Our question concerns Zr2S (CdI2 type): which thickness of a film with (11-20) faces yields a density of states near the Fermi level of 0.89 states/eV per atom within 0.05 states/eV per atom? We proceed by running r2SCAN calculations in the unnamed code. Since calculations could be done at 3.5, 7, 10.6 and 14.1 Å only, the question must be answered among these values.

A first calculation at 14.1 Å yields 0.60 states/eV per atom. Starting from the end of the range gave a value that was too low. That leaves settings on one side only. With 10.6 Å the result is 0.73 states/eV per atom. Moving in the same direction again, to 7 Å, gives 0.91 states/eV per atom. The result is therefore acceptable and no further runs are needed.